There are 11 candidates, all of them crystals that contain zinc. We want one with a formation energy of −2.049 eV/atom, accurate to 0.070 eV/atom. The calculations use PBEsol+D3, run in SIESTA 5.4.2. Earlier calculations provide one number per candidate, the mean nearest-neighbour distance. The table shows them.

| candidate | mean nearest-neighbour distance (Å) |
|---|---|
| Mg2Zn3CdO6 (P3m1) | 2.1313 |
| ZnCd3SeS3 (R3m) | 2.3929 |
| MgZnO2 (P-3m1) | 2.1059 |
| ZnCdO2 (P3m1) | 2.0269 |
| Zn2SeS (P3m1) | 2.3598 |
| Mg3Zn2CdO6 (Cm) | 1.9869 |
| K3ZnH5 (I4/mcm) | 2.1036 |
| Zn5Te4Se (I-4) | 2.5390 |
| ZnCd3O4 (P-43m) | 2.0622 |
| MgZn3Se2S2 (P3m1) | 2.3674 |
| Mg3Zn3Se5O (R32) | 2.3319 |

Among crystals that contain zinc, a larger mean nearest-neighbour distance mostly goes with a higher formation energy. This is known from earlier results. It helps us choose the next candidate.

First we take ZnCd3SeS3. Its formation energy is −0.718 eV/atom.

This is too high. So we choose a crystal with a smaller mean nearest-neighbour distance: ZnCdO2, with 2.0269 Å. It gives −1.282 eV/atom.

That value is too high. A smaller mean nearest-neighbour distance should help, so we try Mg3Zn2CdO6 (1.9869 Å). The result is −2.048 eV/atom.

This is within the tolerance. So this crystal is the one we were looking for.